Locating a wanted minimum direct gap among crystals of space group C2/m

The minimum direct gap of 13 crystals of space group C2/m is calculated one by one with GLLB-SC in GPAW until one comes within 0.200 eV of 1.003 eV. All structures used here had first been relaxed with PBE+D3(BJ).

The mean atomic mass of each candidate is already known and is listed below.

| candidate | mean atomic mass (u) |
|---|---|
| InS | 73 |
| BiSbTe3 | 143 |
| W2Se3S | 106 |
| CdHgCl4 | 76 |
| HfPt2Se6 | 116 |
| MgHgS10 | 45 |
| HfSnSe4 | 102 |
| BiSbS3 | 85 |
| ZnCd2Cl6 | 56 |
| BiSbSe3 | 114 |
| PtSnSe2S2 | 89 |
| Mg2ZnCl6 | 36 |
| MgCdS10 | 38 |

Since earlier results for crystals of space group C2/m show that those with a higher mean atomic mass mostly have a smaller minimum direct gap, the mean atomic mass of each candidate offered a guide to where its minimum direct gap would lie. BiSbTe3 is calculated first. Its minimum direct gap is 0.343 eV. The result is too low. Turning to a lower mean atomic mass, the next candidate is HfPt2Se6 (116 u), which gives 0.882 eV. The search ends here, as this crystal is the one that was looked for.